## Choice of a crystal among crystals that contain tin by band gap

Among 9 crystals that contain tin, which one reaches a band gap of 2.985 eV within 0.100 eV? r2SCAN calculations in VASP 6.6.1 test one candidate at a time. The mean nearest-neighbour distance of each candidate is known from earlier calculations and is listed below.

| candidate | mean nearest-neighbour distance (Å) |
|---|---|
| Ga2SnTe (I-42d) | 2.66 |
| SnPbTe2 (Pmma) | 3.23 |
| Ni3Au3Sn2 (Pm) | 2.64 |
| Hf2Sn2TeSe4S3 (P1) | 2.47 |
| SnPbTeSe (Pc) | 2.92 |
| SrHf2SnO6 (Amm2) | 2.10 |
| AgSn (NiAs type) | 2.84 |
| Si7Sn (R3) | 2.37 |
| MgSnO2 (Imma) | 2.04 |

Among crystals that contain tin, a larger mean nearest-neighbour distance has mostly gone with a smaller band gap in earlier results, and the search uses this as a guide. The calculation for Ni3Au3Sn2 comes first and yields 0.000 eV. Too low, so the search moves to a smaller mean nearest-neighbour distance. The choice is SrHf2SnO6, with 2.10 Å, which gives 3.817 eV. A straight line through the two latest results gives about 2.22 Å for the mean nearest-neighbour distance. The nearest candidate left, Si7Sn at 2.37 Å, gives 0.000 eV. The search ends without a match. From the results so far and the rule that guided the search, the wanted crystal should have a mean nearest-neighbour distance between 2.10 Å and 2.37 Å, yet no untried candidate falls in that range. The closest result was 3.817 eV, for SrHf2SnO6.